**Finding the shear strain between [100] and [001] that gives KSnO3 (P4mm) the mean nearest-neighbour distance we want**

We now use SIESTA and PBE to find out at what shear strain between [100] and [001] the mean nearest-neighbour distance of KSnO3 (P4mm) comes to 2.1828 Å, allowing a tolerance of 0.0007 Å. Each calculation has to use one of the settings listed here: 0, +1.8, +3.6 and +5.4 %.

A first run at 0 % returns 2.1917 Å. Our first run sat at one end of the range of settings, and the value it gave was too high. The only way forward is towards the other end, so we try +1.8 % next and obtain 2.1872 Å. Fitting a straight line to the last two runs puts the target at about +3.6 %. Running at the nearest available setting, +3.6 %, we obtain 2.1828 Å. This is near enough to 2.1828 Å, so we stop after three runs.